At which biaxial strain in the (001) plane does the volume per atom of BaSr2Sn3O9 (P4/mmm) reach 14.724 Å³, within 0.060 Å³? I answer this with MACE-MPA-0 calculations in MACE. I can give results for -3, -1.5, 0, +1.5 and +3 % only, since these are the settings at which runs are possible.

I start at −1.5 %, which gives 13.830 Å³. Because stretching a crystal usually gives it more volume and the current value is too low, the next setting to try is 0 %. It gives 14.132 Å³.

A linear estimate gives about +2.9 %. The nearest setting to that is +3 %, where the result is 14.765 Å³. That is close enough to the target of 14.724 Å³, and the search ends here.